**Tuning the mean nearest-neighbour distance of Si3SnO8 (P2/m) by strain along [001] under uniaxial stress**

For Si3SnO8 (P2/m), the strain along [001] under uniaxial stress is varied until the mean nearest-neighbour distance is 1.8141 Å within 0.0008 Å. All runs use r2SCAN in VASP. Runs are possible only at the following settings: -1.5, -0.75, 0, +0.75 and +1.5 %.

Starting at -1.5 % gives 1.7990 Å.

So far the result is too low, and because stretching a crystal usually moves its atoms apart, the search moves to -0.75 %: 1.8024 Å.

A linear estimate through the last two results gives about +1.83 %. Nearest available is +1.5 %: 1.8140 Å.

That is close enough to the target, so the search stops here.

The table below gives every run in order of execution.

\begin{tabular}{lr}
\hline
strain (\%) & mean nearest-neighbour distance (Å) \\
\hline
-1.5 & 1.7990 \\
-0.75 & 1.8024 \\
1.5 & 1.8140 \\
\hline
\end{tabular}